A target volume per atom among crystals that contain magnesium

Among 14 crystals that contain magnesium, we look for one with a volume per atom of 16.02 Å³, to within 0.20 Å³. Candidates are calculated one after another with PBE+U in VASP 6.6.1. The following table lists the mean atomic mass of the candidates, which is known beforehand.

| candidate | structure | mean atomic mass (u) |
|---|---|---|
| MgTi2FeO6 | P1 | 27.19 |
| MgMnCd3O6 | R-3c | 46.59 |
| Mg2Nb2NiO8 | C2/c | 32.39 |
| Mg3AlFeO6 | R3m | 22.89 |
| KMgCrF6 | Imma | 25.49 |
| RbMgMnF6 | Imma | 30.97 |
| MgNiB3O7 | Cmme | 18.95 |
| Gd13Mg7Co4 | R3m | 102.09 |
| Mg3MnCo3O8 | R-3m | 28.84 |
| Ca2Mg2Fe6O13 | Pm | 29.21 |
| Mg2Mn2OF6 | Fd-3m | 26.22 |
| Eu2MgSi2O7 | P-42_1m | 41.37 |
| Na2MgVF8 | I-4 | 22.77 |
| NaMgFeF6 | P-31c | 24.13 |

In earlier results for crystals that contain magnesium, the mean atomic mass and the volume per atom mostly rise together: a higher mean atomic mass, a larger volume per atom. This trend guides the search among the candidates.

1. First candidate: MgTi2FeO6, with 10.73 Å³.
2. To raise the result, MgMnCd3O6 is taken next, with a higher mean atomic mass of 46.59 u. It gives 12.86 Å³.
3. Too low. Next is a crystal with a higher mean atomic mass, namely Gd13Mg7Co4 (102.09 u), which gives 26.16 Å³.

After three runs, the search stops here. The rule and the results so far place the mean atomic mass of the wanted crystal between 46.59 u and 102.09 u. No untried candidate has a mean atomic mass in that range. The closest value came from MgMnCd3O6, with 12.86 Å³.